Among 11 crystals that contain silicon, which one has a mean nearest-neighbour distance of 2.57 Å, to within 0.03 Å? Each candidate is calculated in turn with PET-OMat-S, using UPET 0.3.1. We already know the mean atomic mass of all the candidates. The values are listed below.

```
candidate,mean atomic mass (u)
TaSi2 (P6_222),79
HfSiN2 (P4/mmm),59
CoPdSi2Ge2 (R-3m),61
EuAl2Si2 (P-3m1),52
Si2As2O (Cmc2_1),44
Si8GeC (R3m),31
CoNi2Si6 (Immm),38
InPt5Si (P4/mmm),160
Si2GeSn (Pmm2),62
Si3As4 (P31c),55
VSi2BiO8 (I-4m2),37
```

To guide the choice, we rely on earlier results for crystals that contain silicon: where the mean atomic mass is higher, the mean nearest-neighbour distance is mostly larger as well.

We start with Si2GeSn. Its mean nearest-neighbour distance is calculated to be 2.47 Å. Since the value is too low, we try TaSi2, whose mean atomic mass is higher at 79 u. The result is 2.59 Å. As this falls within the tolerance, the search ends with this crystal, after two runs in total.